**A search among crystals of the CsCl type for a given elastic constant C11**

The search covers 11 crystals of the CsCl type, with an elastic constant C11 of 130.78 GPa, within 5.00 GPa, as the aim. One candidate at a time is calculated with PW91 in SIESTA 5.4.2. The volume per atom of each candidate, known from earlier calculations, is listed below.

| candidate | volume per atom (Å³) |
|---|---|
| CuPd | 13.704 |
| MgAg | 18.363 |
| LiAg | 15.688 |
| ZrCu | 17.265 |
| FeCo | 11.594 |
| LiHg | 17.335 |
| TiAu | 17.472 |
| MgAu | 17.830 |
| MnZn | 13.336 |
| FePd | 14.220 |
| LiMg | 20.268 |

Earlier results for crystals of the CsCl type show that those with a larger volume per atom mostly have a lower elastic constant C11. The choice of candidate follows this rule. The calculation for TiAu, taken first, yields 137.15 GPa. Since the result is too high, MgAu is taken next, with its larger volume per atom of 17.830 Å³. It gives 127.82 GPa. With this value inside the tolerance, the search is complete after two runs.